Among 10 crystals that contain niobium, one with a formation energy of -0.41 eV/atom is sought, within 0.05 eV/atom. The candidates are calculated one by one with r2SCAN in the unnamed code.

For reference, the table gives the mean nearest-neighbour distance of all candidates. The numbers are from earlier calculations.

| candidate | mean nearest-neighbour distance (Å) |
|---|---|
| TiTa2NbC4 (I-4m2) | 2.205 |
| NbMoN2 (Imm2) | 2.192 |
| NbVCO (P3m1) | 2.120 |
| Ta2NbP3 (P-62c) | 2.431 |
| ZrHf2NbN4 (P4/mmm) | 2.229 |
| TiNbN2 (P-3m1) | 2.154 |
| TiNbAl4 (Amm2) | 2.714 |
| HfNbSi2 (R-3m) | 2.600 |
| NbP (Cmcm) | 2.515 |
| NbSbO4 (Cmmm) | 2.032 |

Candidates are chosen with one trend in mind. In earlier results for crystals that contain niobium, those with a larger mean nearest-neighbour distance mostly show a higher formation energy. The first candidate is TiNbN2. Its formation energy comes out as -1.58 eV/atom. The value is too low. The next crystal, HfNbSi2, has a larger mean nearest-neighbour distance of 2.600 Å. The result is -0.42 eV/atom. This matches the target of -0.41 eV/atom within the tolerance. The search ends with this crystal.